The task is to find the strain along [0001] under uniaxial stress at which CuSn (NiAs type) has a mean nearest-neighbour distance of 2.5333 Å, to within 0.0020 Å. The mean nearest-neighbour distance is calculated with LDA in Quantum ESPRESSO. Keep in mind that the crystal can be computed at -2, -1, 0, +1 and +2 % only.

The search begins with a run at +1 %, which gives 2.5707 Å. It is known that stretching a crystal usually moves its atoms apart. Since the value so far is too high, this points the search toward 0 %, and that setting gives 2.5577 Å. A linear estimate based on the last two runs gives about -1.9 %. Running at the nearest setting, -2 %, yields 2.5334 Å. No more runs are needed, since this result is within the tolerance of the target.